For Mg3TeSeS (P3m1), the band gap should reach 2.310 eV, give or take 0.010 eV. The setting varied is the thickness of a film with (11-20) faces, and each run uses PBEsol in VASP. Runs are available only at the following settings: 4.2, 6.4, 8.5 and 10.6 Å.

The first calculation is done at 4.2 Å and comes out at 2.980 eV.

Since the first value, taken at one end of the available settings, was too high, the remaining candidates all lie on a single side. Next comes 8.5 Å, and it gives 2.309 eV.

At 8.5 Å the value is 2.309 eV, which meets the target of 2.310 eV. This took two runs in all.